**Selection by net spin moment per atom within crystals that contain ruthenium**

This section reports on a search among 10 crystals that contain ruthenium for one with a net spin moment per atom of 0.41 μB, with a tolerance of 0.03 μB. Each candidate is calculated in turn with r2SCAN in VASP 6.6.1. The geometries were not relaxed in the present calculations. They had been relaxed earlier with PBEsol.

The candidates and their densities of states near the Fermi level, as known from earlier calculations, are summarised below.

```
candidate,structure,DOS within 0.2 eV of the Fermi level (states/eV per atom)
SrRu2PbO6,I-42m,0.29
Mn6PtRuN2,P4/mmm,0.68
LaRu2BiO6,R32,0.43
NaRu3Si2,P6/mmm,0.70
ZrMn2Ru4Mo,R-3m,0.62
Sr2RuSnO6,Fm-3m,0.42
TaRuSn2O6,Fm-3m,0.28
LaRu3Pb2,P6/mmm,0.85
Cd6PtRuC2,P4/mmm,0.43
FeRu2Si,Heusler,0.44
```

For crystals that contain ruthenium, a higher density of states near the Fermi level has mostly been accompanied by a larger net spin moment per atom in earlier results. This relation is used to direct the search.

The search started from Mn6PtRuN2, for which the calculated net spin moment per atom is 1.89 μB.

Because the result is too high, a candidate with a lower density of states near the Fermi level followed, namely TaRuSn2O6 with 0.28 states/eV per atom. The calculated value is 0.10 μB.

From a linear estimate through the last two points, a density of states near the Fermi level of about 0.35 states/eV per atom is expected to meet the target. SrRu2PbO6, with 0.29 states/eV per atom, lies closest, and it gave 0.40 μB.

This identifies the crystal sought, and no further candidates need to be examined.